The target was a density of 4.21 g/cm³, within 0.01 g/cm³, for ScN (rock salt), to be reached by choosing the biaxial strain in the (001) plane. The calculations were done with r2SCAN in VASP. The settings open to the runs were limited to -0.5, 0, +0.5 and +1 %.

A first run was made at 0 %, giving 4.27 g/cm³. The value so far was too high. Since stretching a crystal usually lowers its density, the next run used +0.5 %, which gave 4.24 g/cm³. From the last two runs, a linear estimate placed the target near +1.00 %. The closest setting that could be used was +1 %, where the value was 4.21 g/cm³. Since this lay within the tolerance, the search was complete.